# Screening crystals that contain hafnium for a target band gap

This example shows how to search 13 crystals that contain hafnium for a band gap of 2.228 eV, to within 0.100 eV, by calculating the band gap of one candidate at a time with WC in SIESTA. A separate method, PBE, was used to relax the crystal structures before these calculations were run.

The following table gives the mean atomic mass of each candidate. These values are already known.

\begin{tabular}{lr}
\hline
candidate & mean atomic mass (u) \\
\hline
HfWO5 (Pmn2\_1) & 63.2 \\
Ba2ZrHfO6 (P4/mmm) & 64.0 \\
HfSeO5 (Pnma) & 48.2 \\
Mg2HfTiO6 (Fm-3m) & 37.1 \\
HfWC2 (P3m1) & 96.6 \\
Ba2HfTiO6 (Fm-3m) & 59.7 \\
HfCo2Si2 (I4/mmm) & 70.5 \\
HfTaSi (Fmmm) & 129.2 \\
HfSiC2 (P-4m2) & 57.6 \\
HfO2 (P2\_1/c) & 70.2 \\
Hf5C5O2 (C2/m) & 82.0 \\
HfPd4Si (Pmmn) & 105.4 \\
HfTi3O8 (C2/m) & 37.5 \\
\hline
\end{tabular}

In earlier results for crystals that contain hafnium, the mean atomic mass and the band gap mostly move in opposite directions, with a higher mean atomic mass going with a smaller band gap. This tells us which candidate to pick.

The first candidate is HfSeO5. Its band gap comes out as 2.580 eV. We are above the target, so we go to Ba2HfTiO6, whose mean atomic mass is higher at 59.7 u. This gives 2.296 eV. The result is near enough to 2.228 eV, and this crystal is the one we wanted.